Question: which of 12 crystals of space group Imm2 has a density of 5.531 g/cm³, within 0.100 g/cm³? The density is calculated for one candidate at a time, with r2SCAN in VASP 6.6.1. The mean atomic mass, already known, is listed for each candidate:

```
candidate    mean atomic mass (u)
GaSbTeS2                    76.64
Hf2GeC                     110.41
BaSrSn2Se6                  93.62
K4HfCS6                     44.94
Cd3Cu4O7                    50.24
LaScAl2O6                   33.38
GeSb2Te2Se2                104.18
SrCaZr2O6                   40.61
Ga2InAs3                    79.84
GaIn4As5                    90.36
ScGaCu2O4                   38.22
CrW2MoO12                   44.23
```

For crystals of space group Imm2, earlier results link a higher mean atomic mass with a higher density in most cases. Candidates are picked with this in mind. The first calculation, for K4HfCS6, gives 2.588 g/cm³. The result is below target. Next comes Ga2InAs3, whose mean atomic mass is higher at 79.84 u, and it gives 5.399 g/cm³. To bring the value up, GaIn4As5 is chosen (mean atomic mass 90.36 u, higher). Result: 5.500 g/cm³. Close enough to 5.531 g/cm³, so this crystal is the answer. Stopped after three runs.